**PbSe (rock salt): finding the right pressure for a target band gap**

What pressure puts the band gap of PbSe (rock salt) at 0.534 eV? Within 0.005 eV is good enough. We try settings one by one with G0W0@PBE in VASP 6.6.1. One thing to know: the crystal structures came from an earlier relaxation with PBEsol. The choices are 0, 0.5, 1 and 1.5 GPa. Those are the only settings we can run.

Start with 1.5 GPa. It comes out at 0.502 eV. The first run used the extreme setting. Its value came out too low. That leaves one direction. We try 0.5 GPa and get 0.569 eV.

Draw a straight line through the last two runs. It hits the target at about 1.02 GPa. The nearest setting we can use is 1 GPa. There we get 0.535 eV. This one is within the tolerance. So we are finished. It took three runs.